The question for BaSnC2S2N2Cl2 (Pm) is at which biaxial strain in the (001) plane its in-plane stress reaches -0.266 GPa, within 0.060 GPa. We answer it with PBEsol calculations in VASP. The calculations can be done at -1.6, -0.8, +0.8 and +1.6 % and at no other settings.

A first run at -1.6 % yields -0.566 GPa. Our current value was too low. Physics helps here: more stretching needs more tensile stress. That fixes the side of the next setting, +0.8 %, and the run there gave 0.315 GPa. A linear estimate from the two most recent runs gives about -0.78 %. The nearest available setting is -0.8 %, which yields -0.301 GPa. This lies close enough to the target value of -0.266 GPa, so no further runs are needed.

The following table gives every run from this report, listed in the order in which it was done.

\begin{tabular}{lr}
\hline
strain (\%) & in-plane stress (GPa) \\
\hline
-1.6 & -0.566 \\
0.8 & 0.315 \\
-0.8 & -0.301 \\
\hline
\end{tabular}